Picking one of the crystals of three elements by its shear modulus

Which of 9 crystals of three elements reaches a shear modulus of 80.14 GPa, within 4.00 GPa? We compute candidates one by one using SevenNet-l3i5 in SevenNet 0.13.0.

The mean nearest-neighbour distances of the candidates come from earlier calculations and are listed below.

```
candidate              mean nearest-neighbour distance (Å)
TiNbO4 (P-42_1m)                                    2.0089
Pb4TeSe3 (Cmmm)                                     3.1210
Fe3Ni8Au (Pmmm)                                     2.4849
MgBi2O6 (P4_2/mnm)                                  2.1144
Al4CuRh (I422)                                      2.5644
HfCoSi (half-Heusler)                               2.5082
Ni2AuSn (Ama2)                                      2.6277
ScAlN2 (P4/mmm)                                     2.1679
Al5GaN6 (R3)                                        1.9055
```

The choice follows a trend from earlier results: in crystals of three elements, the mean nearest-neighbour distance and shear modulus mostly move in opposite directions, so a larger mean nearest-neighbour distance points to a lower shear modulus.

We begin the search at Al4CuRh, which yields 21.60 GPa. Below target, so a smaller mean nearest-neighbour distance is next: MgBi2O6 (2.1144 Å) gives 51.63 GPa. Since the value is too low, we try Al5GaN6, which has a smaller mean nearest-neighbour distance (1.9055 Å). Result: 111.21 GPa. Linear estimate: a mean nearest-neighbour distance of about 2.0144 Å. Nearest remaining candidate: TiNbO4 (2.0089 Å). Result: 78.38 GPa. That matches 80.14 GPa, and the search ends with this crystal after four runs.